Using MACE-MPA-0 in MACE, candidates among 10 crystals of space group P2 are calculated one by one until one has a density within 0.20 g/cm³ of 6.71 g/cm³.

Each candidate's mean atomic mass is listed here:

| candidate | mean atomic mass (u) |
|---|---|
| Na6BiSbO8 | 37 |
| La2TaNbO8 | 57 |
| LuYTaNbO8 | 55 |
| Zr2HfTiO8 | 45 |
| GeSn3O8 | 46 |
| HfSiGeO6 | 42 |
| TiSiGeO6 | 27 |
| ZrSiGeO6 | 32 |
| TaNbSi4 | 64 |
| Zr2TiVSi8 | 42 |

Earlier results for crystals of space group P2 show that those with a higher mean atomic mass mostly have a higher density. This guides the choice of the next candidate.

The search begins with Zr2HfTiO8, which gives 5.31 g/cm³. The result lies below the target, so LuYTaNbO8, whose mean atomic mass is higher at 55 u, is tried. It gives 7.42 g/cm³. Above the target: a lower mean atomic mass is needed, and GeSn3O8, at 46 u, gives 6.65 g/cm³. That matches the target of 6.71 g/cm³, and the search stops after three runs.